This exercise finds the share of Hf replaced by Ti giving Hf (hcp) a lattice parameter a of 2.896 Å, within 0.010 Å. All runs are PBEsol calculations in Quantum ESPRESSO. The choice of settings is limited to 0, 25, 50, 75 and 100 %.

Starting at 50 % gives 3.065 Å. Too high, but a single point does not tell the direction. The second run, at 25 %, gives 3.111 Å. The result moved away from the target, so we switch to 75 % on the other side and get 2.993 Å. The direction was right, the step too short. Going further to 100 % gives 2.900 Å. This falls within the tolerance. The search is complete after four runs.